A target maximum zone-centre phonon frequency without LO shift among crystals of four elements

Calculations with PBEsol in VASP 6.6.1 are used to find which of 13 crystals of four elements has a maximum zone-centre phonon frequency without LO shift of 305.7 cm⁻¹, within 30.0 cm⁻¹. They are made for one candidate at a time.

For every candidate the mean atomic mass is already known, and the table below lists it.

```
candidate,structure,mean atomic mass (u)
LiCuPbN2,P-4m2,61
K2TaAsO6,Fm-3m,43
K2SnAs2S6,P-3,49
AlGaInAs3,Imm2,73
SnPbSeS,Pmm2,109
Mg2Zn2CdO5,Imm2,37
Al3NiPtRh,P4mm,73
HfSi2GeO8,Pmmm,36
LaAl2BiO6,R32,50
SrCd2SbP,P3m1,93
ScTaMnCo,P4mm,85
AlInCO,P6_3mc,42
AlGa2In3As6,P-4m2,80
```

The choice is guided by what earlier results show for crystals of four elements: a higher mean atomic mass usually comes with a lower maximum zone-centre phonon frequency without LO shift.

The first candidate is K2SnAs2S6, whose maximum zone-centre phonon frequency without LO shift comes out as 387.4 cm⁻¹.

Since the value is too high, the next candidate is LiCuPbN2, with a higher mean atomic mass of 61 u. Its result is 476.2 cm⁻¹.

With LiCuPbN2 the value moved the wrong way. The mean atomic mass guides the search, but it does not decide everything, and we carry on. To bring the value down, we move to a higher mean atomic mass and take AlGa2In3As6, at 80 u. The calculation gives 355.0 cm⁻¹.

By a linear estimate the target should lie at a mean atomic mass of about 88 u. No remaining candidate is closer than ScTaMnCo, at 85 u, and its result is 288.8 cm⁻¹.

Since the result is within the tolerance, the search has found its crystal.